Search among crystals that contain zinc for a wanted band gap

Among 8 crystals that contain zinc, we looked for a crystal with a band gap of 6.35 eV, within 0.10 eV. Each candidate was calculated separately with PBE+U in VASP 6.6.1. The geometries came from an earlier relaxation with PBEsol. For all candidates, the mean atomic mass was available in advance, as listed in the following table.

```
candidate            mean atomic mass (u)
MgZn2O3 (Imm2)                         34
KLuZnH6 (P3m1)                         32
NaScZn4N4 (P2/m)                       39
ZnCoPb2Se4 (P4/mmm)                   107
Zn3CdS4 (Amm2)                         55
Ca3ZnF8 (Cmmm)                         28
TiZnO3 (R-3)                           32
ZnCdTe2 (P3m1)                        108
```

We used a trend seen in earlier results for crystals that contain zinc: a higher mean atomic mass mostly went with a smaller band gap. The first candidate was ZnCdTe2, whose band gap came out at 0.99 eV. Because the last result was too low, Ca3ZnF8, with a lower mean atomic mass of 28 u, was calculated next and gave 6.31 eV. This was the crystal in question, found after two runs.